Our goal was a mean nearest-neighbour distance of 2.419 Å, within 0.001 Å, for NbW2MoS8 (P3m1). The question was which biaxial strain in the (0001) plane gave this, and we found out by calculation with r2SCAN+D3(BJ) in VASP. We restricted ourselves to -1.5, -1, -0.5 and 0 %, because no calculations could be carried out at any other setting.

At -0.5 %, the first calculation gave 2.416 Å.

At this point the value was too low. We knew that stretching a crystal usually moves its atoms apart, so we chose 0 % as the next setting, on the side that this pointed to. It gave 2.419 Å. That was close enough, and the search ended here.